### Searching among crystals of space group I4_1/amd for a chosen volume per atom

Here the search runs over 9 crystals of space group I4_1/amd: the aim is a volume per atom of 18.120 Å³, within 0.300 Å³, and each candidate is calculated on its own with LDA in VASP 6.6.1. The table below gives the mean atomic mass, already known, for each of the candidates.

| candidate | mean atomic mass (u) |
|---|---|
| LiAgF2 | 38 |
| BiVO4 | 54 |
| HfO2 | 70 |
| LiAgCl2 | 46 |
| Ge | 73 |
| VO2 | 28 |
| NbO2 | 42 |
| TaO2 | 71 |
| YInN2 | 58 |

Earlier results for crystals of space group I4_1/amd show that those with a higher mean atomic mass mostly have a larger volume per atom as well, which helps to guide the choice.

For VO2, the first crystal calculated, the volume per atom is 10.284 Å³. To bring the value up, the next choice has a higher mean atomic mass: TaO2, at 71 u, giving 11.436 Å³. That is too low, so the next candidate should have a higher mean atomic mass: Ge, with 73 u. It gives 18.195 Å³. This crystal is the one the search set out to find.